The goal was to find, among 8 films that contain cadmium, a crystal with a work function of 3.27 eV, give or take 0.06 eV. Candidates were calculated one by one with AM05 in SIESTA 5.4.2.

Below are the candidates together with their mean nearest-neighbour distance, as found in earlier calculations.

| candidate | crystal structure | film | mean nearest-neighbour distance (Å) |
|---|---|---|---|
| LaCd(110) | – | 11 Å, Cd at the surface | 3.266 |
| CaCdAu2(110) | Heusler | 9.7 Å | 2.916 |
| Mg3Zn5Cd2(100) | – | 8 Å, Cd at the surface | 2.731 |
| Cd2NF(11-20) | R-3m | 3.5 Å | 2.217 |
| La2CdHg(110) | – | 11 Å, Hg at the surface | 3.217 |
| Sr5Al3Ga5Cd2(11-20) | – | 11 Å, Cd at the surface | 2.833 |
| La2ZnCd(110) | – | 11 Å, Zn at the surface | 3.177 |
| La2MgCd(110) | – | 11 Å, Mg at the surface | 3.294 |

This rule held for films that contain cadmium in earlier results: those with a larger mean nearest-neighbour distance mostly had a smaller work function. It shaped the order of the search.

1. First came CaCdAu2(110), and its work function turned out to be 3.02 eV.
2. That was too low, so the next candidate had a smaller mean nearest-neighbour distance: Sr5Al3Ga5Cd2(11-20), with 2.833 Å. It gave 3.28 eV.

This crystal met the target, and the search ended there.